Searching crystals that contain bromine for a chosen formation energy

We look for a crystal with a formation energy of −0.38 eV/atom within 0.08 eV/atom among 12 crystals that contain bromine. Each candidate gets its own rev-vdW-DF2 calculation in Quantum ESPRESSO.

From earlier calculations we already know the volume per atom of every candidate. The table collects these values.

```
candidate  structure  volume per atom (Å³)
PBr5          P4/nmm                 31.41
Ga2BiBr        P-6m2                 30.94
Cu2PBr         P-6m2                 20.49
PdBrCl          P3m1                 22.49
SnPbBr4         P2/m                 34.87
Ge3SnBr8       P-6m2                 32.82
WSbBr          P-6m2                 22.25
PdBr2           C2/c                 27.29
Ca3SnBr8        P3m1                 32.85
CdGe2Br6       P-3m1                 29.49
InCuBrCl        Amm2                 25.01
SrCaBr4       P4/nmm                 33.26
```

To choose candidates, we use a trend from earlier results: among crystals that contain bromine, a larger volume per atom mostly comes with a lower formation energy. Ge3SnBr8 comes first. Its formation energy is −0.71 eV/atom. Since the value is too low, we choose Ga2BiBr, with a smaller volume per atom of 30.94 Å³, and obtain −0.21 eV/atom. A linear estimate from the last two results suggests a volume per atom of roughly 31.58 Å³. The closest remaining candidate is PBr5 (31.41 Å³), which yields −0.41 eV/atom. The answer is PBr5: its value of −0.41 eV/atom meets the target of −0.38 eV/atom after three runs.